The share of Te replaced by Se at which GeTe (R-3m) attains a lattice parameter a of 4.131 Å, within 0.010 Å, is sought through calculations with rVV10 in the unnamed plane-wave code. The computed data cover only the settings 0, 25, 50, 75 and 100 %.

The first run, at 25 %, gives 4.059 Å. The value is too low, and one run does not show which way to go, so 0 % is tried next: 4.129 Å. The target of 4.131 Å is thus met within the tolerance.